Which of 12 crystals that contain copper has a density of 7.60 g/cm³, within 0.20 g/cm³, is determined by calculating the density of one candidate at a time with PBEsol in GPAW 26.7.0.

The candidates and their known mean atomic mass are listed below.

```
candidate              mean atomic mass (u)
GaCdCu (Pmmm)                          81.9
Cu3SbS4 (P-43m)                        55.1
Al6Cu2Pt (P-3m1)                       53.8
Ga4Cu (Im-3m)                          68.5
CuAuSn2 (P-3m1)                       124.5
GaCuTeS (I2_12_12_1)                   73.2
ZnCu6 (C2/m)                           63.8
CdCuSb (half-Heusler)                  99.2
Mg2CdCu3As4 (P-42m)                    65.1
SrNiCuAs2 (I-4m2)                      71.9
Cu3PS4 (Pc)                            43.7
NiCuAuSn (F-43m)                      109.5
```

For crystals that contain copper, earlier results indicate that the density is mostly higher where the mean atomic mass is higher. This trend is used to select the next candidate.

1. Starting with Cu3SbS4, the calculated density is 4.75 g/cm³.
2. As the result lies below the target, GaCuTeS is chosen next for its higher mean atomic mass of 73.2 u. It yields 5.41 g/cm³.
3. This is below the target, so a crystal with a higher mean atomic mass is taken next: CdCuSb, with a mean atomic mass of 99.2 u. It gives 8.08 g/cm³.
4. As the result lies above the target, GaCdCu is chosen next for its lower mean atomic mass of 81.9 u. It yields 7.67 g/cm³.

This lies within the tolerance, which identifies this crystal as the one sought.